# Search over pressure for a chosen reflectance at 589 nm of CaAg2S2 (P-3m1)

Using PBEsol in VASP 6.6.1, I search for the pressure that gives CaAg2S2 (P-3m1) a reflectance at 589 nm of 26.56 %, with a tolerance of 0.10 %. The available settings are 0, 5, 10 and 20 GPa. I cannot run the calculation at any other value.

The run at 5 GPa comes first and gives 25.99 %. This is too low. To learn which way to move, I run a second point at 0 GPa, which gives 25.31 %. Drawing a straight line through the last two points, I expect the target at about 9.2 GPa. The run at 10 GPa, the nearest setting, gives 26.60 %. The search is complete after three runs, as the result falls within the tolerance.